## Search for the pressure that gives In2SbP (R3m) a target lattice parameter c

The question is at which pressure the lattice parameter c of In2SbP (R3m) reaches 21.03 Å, within 0.04 Å. Calculations with PBE in Quantum ESPRESSO answer it. Only the settings 0, 2, 4, 6 and 8 GPa are available for runs.

Run 1: 0 GPa. Result: 21.89 Å.
Status: the value is too high. Known relation: pressure usually shortens the lattice parameters. Next setting: 2 GPa. Result: 21.62 Å.
A straight line through the last two runs reaches the target at about 6.4 GPa. The nearest available setting is 6 GPa. It gives 21.21 Å.
A linear estimate from the last two runs gives about 7.8 GPa. The closest setting available is 8 GPa. The run there gives 21.04 Å.
The tolerance is met. The search concludes with four runs in total.